Search among 12 crystals of three elements for a formation energy of -0.4851 eV/atom (tolerance 0.0700 eV/atom). Each candidate run separately, PBEsol in VASP. Mean nearest-neighbour distance for each candidate, from earlier calculations:

| candidate | mean nearest-neighbour distance (Å) |
|---|---|
| Al4AsP3 (P6_3mc) | 2.38 |
| CaPdH3 (cubic perovskite) | 1.99 |
| YScB4 (Immm) | 2.10 |
| ZrTiO4 (P2_1/c) | 1.97 |
| Ga2SbCl (R-3m) | 2.84 |
| KIO3 (P2_1/m) | 2.02 |
| MnHgTe2 (P-3m1) | 2.87 |
| MgAl2O4 (I4/mmm) | 1.76 |
| Ba4TeS3 (Pm-3m) | 3.26 |
| Ca3La3Sn2 (Pmmm) | 3.47 |
| AgAsO3 (R-3c) | 1.82 |
| AlIn3As4 (P3m1) | 2.57 |

Among crystals of three elements, those with a larger mean nearest-neighbour distance have mostly had a higher formation energy in earlier results, so the search uses mean nearest-neighbour distance as a guide.

Run 1, Ba4TeS3: formation energy -1.9843 eV/atom.

Below target, so larger mean nearest-neighbour distance next: Ca3La3Sn2, mean nearest-neighbour distance 3.47 Å, gives -0.4411 eV/atom.

That meets the target of -0.4851 eV/atom, so this crystal is the one looked for. Stopped after two runs.